# Selecting among single layers by ionisation energy

The aim is to identify one of 10 single layers with an ionisation energy of 8.894 eV, accurate to 0.100 eV, and HSE06@PBE calculations in GPAW 26.7.0 are carried out candidate by candidate. All crystals were first relaxed at the r2SCAN+D3(BJ) level, and these structures were then used throughout.

Previous calculations have established the band gap for each candidate, and the table that follows gathers these results.

| candidate | band gap (eV) |
|---|---|
| SnS2 | 2.435 |
| CdBr2 | 4.424 |
| ZrHf3Se3S5 | 1.604 |
| Sb2S2O | 2.739 |
| Sb4Te5Se | 0.949 |
| CdCl2 | 5.327 |
| GeSnS4 | 2.411 |
| Sb2S3 | 1.984 |
| CdMoTeO6 | 4.682 |
| CdI2 | 3.326 |

Earlier results for single layers point to a common trend: where the band gap is larger, the ionisation energy is mostly higher as well. This relation guided the choice of candidates.

1. SnS2 is taken as the first candidate and yields 7.342 eV.
2. The value lies below the target, which points to a candidate whose band gap is larger. For CdBr2, with 4.424 eV, the result is 7.988 eV.
3. Too low a result leads next to CdCl2, whose band gap of 5.327 eV is larger, and the calculation gives 8.919 eV.

This crystal is therefore the one that was sought, and the search ended there.